**Setting the density of InN (wurtzite) by way of the pressure**

The target for InN (wurtzite) is a density of 7.41 g/cm³, within 0.01 g/cm³. The setting to find is the pressure, and LDA calculations in Quantum ESPRESSO are used for it. The choice is limited to 0, 1.5, 3 and 6 GPa. Settings in between can't be run.

At 0 GPa, the result is 7.14 g/cm³. We are too low at the moment. Since pressure raises the density, 3 GPa is the sensible next step. It comes out at 7.28 g/cm³. A straight line through the last two runs reaches the target at about 5.8 GPa. The nearest available setting is 6 GPa, which gives 7.41 g/cm³. That matches 7.41 g/cm³ within the tolerance, so no more runs are needed.

The table below lists every run so far, earliest first.

```
pressure (GPa)  density (g/cm³)
0                          7.14
3                          7.28
6                          7.41
```